## Finding the biaxial strain in the (100) plane at which RbReO4 (I4_1/a) reached a chosen density

The question was at which biaxial strain in the (100) plane RbReO4 (I4_1/a) would have a density of 4.903 g/cm³, to within 0.006 g/cm³. Calculations with r2SCAN in the unnamed code were used to answer it. Runs were possible only at the settings 0, +1, +2 and +3 %, so the calculations were limited to these values.

I started at 0 %, which gave 4.947 g/cm³.

At this point the value was too high. From physics, stretching a crystal usually lowers its density. Following this, +2 % was run next and gave 4.861 g/cm³.

A linear estimate based on the last two runs gave about +1.0 %. The run at the nearest available setting, +1 %, gave 4.905 g/cm³.

The result was within the tolerance, and the search ended here after three runs.

The runs were recorded in the table below in the same order as they were made.

```
strain (%)  density (g/cm³)
0                     4.947
2                     4.861
1                     4.905
```